Zn3Hg3SeS5 (P3m1): the biaxial strain in the (0001) plane required for a specified mean nearest-neighbour distance

The question addressed here was at which biaxial strain in the (0001) plane the mean nearest-neighbour distance of Zn3Hg3SeS5 (P3m1) would equal 2.4202 Å to within 0.0010 Å. It was answered with WC calculations in SIESTA. The grid of settings comprised -2, -1, 0, +1 and +2 % only.

A first calculation was made at 0 % and gave 2.4282 Å. The run so far had given a value that was too high. The next setting, -1 %, was taken on the side indicated because stretching a crystal usually moves its atoms apart. It yielded 2.4208 Å. The value was within the tolerance, and the search was complete after two runs.